Using r2SCAN in the unnamed plane-wave code, I search for the biaxial strain in the (001) plane that gives GaSb (zinc blende) a maximum zone-centre phonon frequency without LO shift of 220.5 cm⁻¹, with a tolerance of 0.7 cm⁻¹. The workflow only runs at a fixed set of settings, so I can choose among -2, -1, 0, +1 and +2 % and no other values.

The first run, at +2 %, gives 216.4 cm⁻¹.

Run one was made at the extreme setting and fell short of the target. With the remaining settings all on one side, 0 % came next. Its result was 223.2 cm⁻¹.

The straight line through the last two results crosses the target at about +0.8 %. At the nearest setting, +1 %, I get 220.2 cm⁻¹.

That is within the tolerance, so the search stops here.